Among 12 films with (010) faces, I am looking for one with an ionisation energy of 4.58 eV, within 0.07 eV. I calculate the ionisation energy one candidate at a time with PBE+D3 in VASP 6.6.1. For the structures I used geometries previously relaxed with PBEsol. For each candidate, the band gap from earlier calculations is listed below.

```
candidate       crystal structure    film  band gap (eV)
SiO2(010)                      Cc   4.4 Å            5.4
Ga5SbAs4(010)                Imm2  10.2 Å            0.4
Al2B3P5(010)                   Cm   6.8 Å            0.7
Zn2NCl(010)                Pna2_1  10.9 Å            2.2
Si2GeN4(010)               P2_1/m   4.4 Å            0.7
MgGeN2(010)                Pna2_1  16.6 Å            2.3
Al2B2PN3(010)                  Cm   6.7 Å            1.7
AlGa2Sb3(010)                Imm2  19.5 Å            0.5
Sr3As4(010)                  Fdd2  13.3 Å            0.7
AlGaBP3(010)                 Imm2   3.6 Å            1.3
Zn2CdHgS4(010)                 Cm   7.9 Å            1.9
Ge2SiN4(010)               P2_1/m   7.6 Å            1.0
```

Among films with (010) faces, earlier results show that a larger band gap mostly goes with a higher ionisation energy. I let this guide which candidate to try.

The first calculation, for Al2B3P5(010), gives 5.46 eV.

The value is above the target. I therefore chose Ga5SbAs4(010), with its smaller band gap of 0.4 eV, and got 4.56 eV.

I therefore ended the search here, since this is the crystal I set out to find.